## Target maximum zone-centre phonon frequency without LO shift in crystals that contain silicon: candidate search

Search among 9 crystals that contain silicon for a maximum zone-centre phonon frequency without LO shift of 708 cm⁻¹, within 20 cm⁻¹. Method: r2SCAN in VASP 6.6.1, one candidate per run. Mean nearest-neighbour distance from earlier calculations, by candidate:

| candidate | structure | mean nearest-neighbour distance (Å) |
|---|---|---|
| ZrNiSi | Pnma | 2.4704 |
| NiPtSi | half-Heusler | 2.4100 |
| Co3PdSi4 | R3 | 2.3289 |
| MgSiSb2 | P3m1 | 2.6141 |
| Si5SnC6 | P31m | 1.9044 |
| Si7PbC8 | F-43m | 1.9060 |
| TaSi | rock salt | 2.5657 |
| Si2GeC | P3m1 | 2.0389 |
| Si2GeC | P-4m2 | 2.0781 |

Earlier results for crystals that contain silicon show that those with a larger mean nearest-neighbour distance mostly have a lower maximum zone-centre phonon frequency without LO shift. This guides the choice of candidates.

The first candidate is Si5SnC6, with a maximum zone-centre phonon frequency without LO shift of 876 cm⁻¹. Above target. Si2GeC (P-4m2), whose mean nearest-neighbour distance is larger at 2.0781 Å, gives 620 cm⁻¹. By a linear estimate from the last two results, the target lies at about 2.0184 Å in mean nearest-neighbour distance. Next is Si2GeC (P3m1) (2.0389 Å): 720 cm⁻¹. This crystal satisfies the search for 708 cm⁻¹. Total: three runs.